## Target minimum direct gap among crystals that contain zinc

I look among 12 crystals that contain zinc for one with a minimum direct gap of 3.15 eV within 0.10 eV, calculating each candidate in turn with LDA in CP2K 2026.2.

The table gives the formation energy of each candidate, taken from earlier calculations.

| candidate | structure | formation energy (eV/atom) |
|---|---|---|
| MgZnO2 | C2/m | -2.203 |
| Zn3HgTe3S | Pmm2 | -0.419 |
| Zn4Te3Se | Pm | -0.468 |
| ZnCd2HgS4 | Pm | -0.619 |
| Zn2SiGeN4 | Pc | -0.863 |
| MgZnO2 | Cmmm | -2.153 |
| MgZnCd2Te4 | Cm | -0.479 |
| CaZnO2 | C2/m | -2.375 |
| ZnO | zinc blende | -1.639 |
| Mg3ZnSe4 | Cm | -1.033 |
| ZnSnSe2 | R3m | -0.378 |
| Zn2TeSe | P3m1 | -0.519 |

Among crystals that contain zinc, those with a higher formation energy have mostly shown a smaller minimum direct gap in earlier results. I relied on this when selecting candidates.

Starting with Mg3ZnSe4, I obtain a minimum direct gap of 1.88 eV.

Since the value is below the target, I choose MgZnO2 (Cmmm), whose formation energy is lower at -2.153 eV/atom. Its result is 1.85 eV.

The result for MgZnO2 (Cmmm) moved away from the target, against the rule of thumb, so the formation energy is not all that counts. I continue the search. To bring the value up, I pick CaZnO2, with a lower formation energy (-2.375 eV/atom), and get 3.07 eV.

It matches the target of 3.15 eV, so the search ends with this crystal.